# Finding the share of Si replaced by Ti that gives SiO2 (P6_3/mmc) a target lattice parameter a

At which share of Si replaced by Ti does the lattice parameter a of SiO2 (P6_3/mmc) come to 5.6927 Å, within 0.0300 Å? Calculations with HSE06 in VASP answer the question. Runs exist only at the following settings: 0, 25, 50, 75 and 100 %.

Starting at 50 %, the calculation gives 5.5671 Å. Too low, but one run leaves the direction unknown. We therefore run at 100 %, which yields 5.8844 Å. From a linear estimate through the last two points, the target lies near 70 %. We take 75 %, the nearest setting, and get 5.6942 Å. The target, 5.6927 Å, is reached within the tolerance, and the search stops.